Density as a criterion for choosing among crystals of space group Pnma

For 11 crystals of space group Pnma, the density is not yet known. The crystal that reaches 8.0 g/cm³, within 0.1 g/cm³, is located by calculating the candidates successively with PET-OMat-S in UPET 0.3.1. Known in advance for all candidates is the mean atomic mass, as listed here:

| candidate | mean atomic mass (u) |
|---|---|
| NbMnP | 59.61 |
| YPt | 141.99 |
| ZrCrO3 | 38.24 |
| Bi2S3 | 102.83 |
| HfCdO3 | 67.78 |
| AlNi | 42.84 |
| NaHfCuSe3 | 83.66 |
| CoP | 44.95 |
| BaHfTe3 | 139.72 |
| CaMgSi | 30.82 |
| ZrRuP | 74.42 |

The selection is guided by a trend found earlier for crystals of space group Pnma: those with a higher mean atomic mass tend to have a higher density. The first candidate is AlNi, for which the density comes out as 5.8 g/cm³. This is too low, so a crystal with a higher mean atomic mass is taken next: ZrRuP, whose mean atomic mass is 74.42 u. It gives 8.0 g/cm³. Since this result is within the tolerance, the crystal in question is the one looked for.